Using PBE in the unnamed code, we looked for the share of Cr replaced by Al at which the lattice parameter a of Cr2CdS4 (spinel) equals 10.335 Å to within 0.003 Å. Runs are only possible at the following settings: 0, 25, 50, 75 and 100 %.

At 75 %, the first calculation yields 10.350 Å.

Because the result is too high and the trend is not yet known, a second calculation follows at 25 %, with 10.322 Å.

A linear estimate based on the last two runs suggests about 48 %, so the next run is at 50 %, which comes out at 10.335 Å.

With that, the result sits within the tolerance of the target, and the search closes after three runs.